Using PBE+D3(BJ) in SIESTA, we calculate the effective electron mass of one candidate at a time, looking among 11 crystals that contain selenium for one that gives 0.121 mₑ within 0.009 mₑ. The table below lists the band gap of each candidate, taken from earlier calculations.

```
candidate             band gap (eV)
AlGaIn2Se2S2 (Pm)              1.07
Sn5Se7S3 (Cm)                  0.60
GaInSeS (P-6m2)                0.54
Al3GaIn4Se4S4 (Pm)             1.16
Zn10TeSe8S (Cm)                1.11
HgPbTeSe (P3m1)                0.38
GaIn3Se4 (P3m1)                0.36
MgZn3Se2S2 (P3m1)              1.90
Ga2In4Se5S (Cm)                0.54
GaIn3TeSe3 (Cm)                0.32
Mg2Zn3SnSe3S3 (P31m)           1.07
```

Earlier results tell us something helpful about crystals that contain selenium: those with a larger band gap mostly have a larger effective electron mass. We let this guide the search.

Our first calculation is for HgPbTeSe, with a result of 0.101 mₑ. We are below the target, so we go to GaInSeS, whose band gap of 0.54 eV is larger. This gives 0.115 mₑ. This crystal matches the target closely enough, and the search is complete.